The task is to find the pressure at which NbNO (I4_1md) has a band gap of 1.141 eV. A result within 0.006 eV counts. We use RPBE in GPAW 26.7.0. Keep in mind where the structures come from. They were relaxed earlier with PBE. Runs are possible at 0, 4, 8 and 16 GPa, and at no other setting.

Run one, at 0 GPa, gives 1.158 eV. We started at the extreme setting. The value was too high. So we can only move in one direction, and 8 GPa comes next. It gives 1.095 eV. A linear estimate gives about 2.2 GPa. We pick 4 GPa, the closest available setting. The run gives 1.128 eV. Here we must stop. The results for 0 GPa and 4 GPa bracket the target of 1.141 eV. Yet both miss the tolerance, and there is no setting between them. We report 4 GPa as the closest, with 1.128 eV. Linear interpolation puts the target near 2.3 GPa.